To find which of 11 crystals that contain germanium reaches a transverse speed of sound of 2.08 km/s to within 0.07 km/s, candidates were calculated in turn using SevenNet-l3i5 as implemented in SevenNet 0.13.0. The volume per atom of each candidate is known from earlier calculations and is listed in the following table.

| candidate | structure | volume per atom (Å³) |
|---|---|---|
| Si4GeSnO12 | C2 | 14.162 |
| ZrGeO3 | cubic perovskite | 14.222 |
| LaRu3SiGe | P6_3/mmc | 17.465 |
| MgGeAs2 | Pna2_1 | 25.629 |
| CoNiSiGe | P2_1 | 11.914 |
| Ni2Pd2Si3Ge | Pm | 14.050 |
| Si2GeSn5 | Cm | 29.914 |
| ZrHfGeSnO8 | Pm | 12.102 |
| Fe3Rh3SiGe2 | P-6 | 14.223 |
| Si3GeC2 | Imm2 | 13.653 |
| Zn4Si3GeAs8 | C2 | 22.796 |

In earlier results for crystals that contain germanium, the transverse speed of sound mostly falls as the volume per atom rises, and this relation guided which candidate came next. The search begins with Fe3Rh3SiGe2, which gives 2.20 km/s. Since the value exceeds the target, the next candidate is LaRu3SiGe, whose volume per atom is larger at 17.465 Å³. Its result is 2.49 km/s. Against the general tendency, LaRu3SiGe lies further from the target, indicating that other factors besides the volume per atom play a part. As the value is above the target, Zn4Si3GeAs8 is chosen next for its larger volume per atom of 22.796 Å³, and it gives 2.12 km/s. This crystal is therefore the one that was sought, and the search ended there.